**Candidates from crystals that contain copper for a given Young's modulus**

Question: which of 14 crystals that contain copper has a Young's modulus of 176.8 GPa, within 4.0 GPa? The Young's modulus is calculated for one candidate at a time, with EAM in LAMMPS. From previous calculations, the volume per atom of each candidate is listed below.

```
candidate,structure,volume per atom (Å³)
Fe8Ni3Cu,P-3m1,11.53
CoNiCu,Imm2,11.26
CoNi3Cu8Ag4,P3m1,13.32
Al5Cu,R-3c,15.99
CuAgPt2,P4/mmm,14.17
NiCu6Pt,P4/mmm,11.63
CoNiCu2,Pmmm,11.38
Ti2Cu2Ag,R3m,15.65
Co6Ni5Cu,P3m1,11.13
CoCuPt2,P2/m,12.86
CoNiCuPt,P4mm,11.96
Co5Cu3,Pmm2,11.39
Ni2Cu3Au3,P2/m,13.61
CoCuAu,P3m1,13.60
```

Choice of candidate uses a trend from earlier results: among crystals that contain copper, those with a larger volume per atom mostly have a lower Young's modulus.

First candidate: CoNiCuPt, with a Young's modulus of 152.5 GPa. The result lies below the target. The next candidate therefore has a smaller volume per atom: CoNiCu, at 11.26 Å³, which gives 186.5 GPa. The last two results, joined by a straight line, point to a volume per atom of about 11.46 Å³. Taking Fe8Ni3Cu, at 11.53 Å³, gives 105.8 GPa. To bring the value up, CoNiCu2 is chosen (volume per atom 11.38 Å³, smaller). Result: 176.9 GPa. This crystal fits the target, and the search ends after four runs.